# Screening crystals of space group I-4m2 by band gap

The search is for a crystal among 13 crystals of space group I-4m2 whose band gap is 1.338 eV, within 0.100 eV. Candidates are calculated one at a time with WC in GPAW. Relaxation of the crystal structures had been done with PBEsol before the present calculations. The following table gives the known mean atomic mass of every candidate.

| candidate | mean atomic mass (u) |
|---|---|
| Si2Sn | 58.29 |
| Cd3Te2Se | 111.90 |
| PbSb2Te4 | 137.30 |
| LuTaO4 | 69.99 |
| Ga2GeTe4 | 103.21 |
| AlGa2P3 | 43.23 |
| Cu2AgI3 | 102.61 |
| AlGa2N3 | 34.74 |
| GaIn2P3 | 65.38 |
| Al2GaAsP2 | 43.43 |
| AlGa2Sb3 | 88.62 |
| Zn2CdSe2S | 72.20 |
| AlGa2As3 | 65.20 |

Among crystals of space group I-4m2, a higher mean atomic mass has mostly gone together with a smaller band gap in earlier results, and the choice of candidates follows this trend. PbSb2Te4 is taken first, with a result of 0.000 eV. Since the value is too low, Cu2AgI3 is chosen next for its lower mean atomic mass of 102.61 u. It yields 1.021 eV. By a linear estimate, a mean atomic mass of about 91.84 u should meet the target. Among the remaining crystals, AlGa2Sb3 lies nearest with 88.62 u. Its result is 0.373 eV. The rule of thumb fails for AlGa2Sb3, whose result lies further from the target. Other things besides the mean atomic mass matter, and the search continues. Since the value is too low, Si2Sn is chosen next for its lower mean atomic mass of 58.29 u. It yields 0.176 eV. With Si2Sn, the value moved away from the target instead of toward it. Evidently the mean atomic mass is not the only factor, and the search goes on. To raise the value, a crystal with a lower mean atomic mass is needed. AlGa2P3, with 43.23 u, gives 1.477 eV. A straight line through the last two results suggests a mean atomic mass near 44.84 u. Al2GaAsP2, at 43.43 u, is the nearest remaining candidate and yields 1.394 eV. This crystal meets the target, and the search ends after six runs.